This search looks for the biaxial strain in the (0001) plane that gives WSeS (P6_3mc) a maximum zone-centre phonon frequency without LO shift of 400.91 cm⁻¹, within 0.60 cm⁻¹. All runs use rev-vdW-DF2 in VASP. Only a fixed set of settings is available for runs, namely -1, 0, +1 and +2 %.

At 0 %, the first calculation gives 408.91 cm⁻¹. The value is too high, but one run does not show the direction. We try +2 % next and get 400.87 cm⁻¹. This is close enough to the target of 400.91 cm⁻¹, which ends the search after two runs.